## Reaching a target surface energy in Li2Mg3Au (P-3m1) by varying the thickness of a film with (10-10) faces

We want the thickness of a film with (10-10) faces at which Li2Mg3Au (P-3m1) has a surface energy of 0.893 J/m². A deviation of up to 0.003 J/m² is acceptable. The calculations use PBEsol in GPAW 26.7.0. Runs are available only at 4, 8, 12 and 16.1 Å.

The search starts at 4 Å, which gives 0.821 J/m².

The first run used an extreme setting. Its value is too low. Only settings on one side remain. The next run uses 12 Å. It gives 0.901 J/m².

The target lies between the results at 4 Å and 12 Å. So the next run is at 8 Å, between the two. It gives 0.893 J/m².

The target was 0.893 J/m². This result lies within the tolerance, so we stop after three runs.